Setting the pressure to match a wanted density for ZnHgSeS (R3m)

This search looks for the pressure that brings the density of ZnHgSeS (R3m) to 6.45 g/cm³ within 0.02 g/cm³, using VASP with PBE. Only the following settings are available for runs: 0, 1, 2 and 4 GPa.

To begin, we calculate at 0 GPa. The result is 6.22 g/cm³. So far the value is too low, and pressure raises the density. That points to 1 GPa as the next setting, and it gives 6.34 g/cm³. The last two results, joined by a straight line, point to about 1.9 GPa. Running at the nearest available setting, 2 GPa, gives 6.45 g/cm³. That is close enough to 6.45 g/cm³, and the search ends after three runs.